# Finding the share of Ta replaced by Nb at which TaVC2 (P-6) reaches a target formation energy

Goal: find the share of Ta replaced by Nb that gives TaVC2 (P-6) a formation energy of -0.0736 eV/atom, to within 0.0020 eV/atom. Method: PET-OMAD-S in UPET 0.3.1. The available settings are 0, 33.3, 66.7 and 100 %. No other values can be run.

At 100 %, the first run gives -0.0526 eV/atom. The first run used the setting at one end of the range, and its value came out too high. Only settings on one side remain, so 66.7 % is next. It gives -0.0619 eV/atom.

The linear estimate from the last two runs is about 25 %. We take 33.3 %, the closest available setting. The result is -0.0731 eV/atom. The tolerance is met, and no further run is needed.